Which of 11 crystals of four elements has a maximum zone-centre phonon frequency without LO shift of 290 cm⁻¹, give or take 20 cm⁻¹? To answer this, we calculate the maximum zone-centre phonon frequency without LO shift of one candidate after another, using PBEsol in VASP. For every candidate the mean nearest-neighbour distance is known from earlier calculations, and the table below summarises these values.

| candidate | structure | mean nearest-neighbour distance (Å) |
|---|---|---|
| GaInCdO4 | R3m | 2.040 |
| BiSb3Te4Se2 | Cm | 2.952 |
| Rb2NbSbO6 | Fm-3m | 2.171 |
| ZnBeCdSe3 | P3m1 | 2.364 |
| SrCaPCl | P4/mmm | 2.851 |
| KLiZnS2 | I-4m2 | 2.573 |
| YSc2AlN4 | I4/mmm | 2.142 |
| Sc2AlInN4 | I4/mmm | 2.144 |
| BaTlSiH | P3m1 | 2.369 |
| NaSn2BiO6 | P4/mmm | 2.172 |
| K2NaRhF6 | Fm-3m | 2.191 |

We can guide the search with a trend seen in earlier results for crystals of four elements: where the mean nearest-neighbour distance is larger, the maximum zone-centre phonon frequency without LO shift is mostly lower.

As a first candidate we take NaSn2BiO6, which gives 758 cm⁻¹. Because the value is above the target, we look for a larger mean nearest-neighbour distance and take SrCaPCl (2.851 Å). Its result is 251 cm⁻¹. Since we are below the target, the next candidate should have a smaller mean nearest-neighbour distance. We choose BaTlSiH, whose mean nearest-neighbour distance is 2.369 Å, and get 753 cm⁻¹. Too high. A crystal with a larger mean nearest-neighbour distance should bring us closer, so we try KLiZnS2 with 2.573 Å, which gives 436 cm⁻¹. No untried candidate has a mean nearest-neighbour distance between 2.573 Å and 2.851 Å, which is the range that the results so far and the guiding rule point to for the crystal we are after. The search for a crystal meeting the target of 290 cm⁻¹ therefore finishes after four runs without a match, and the best result remains that of SrCaPCl, at 251 cm⁻¹.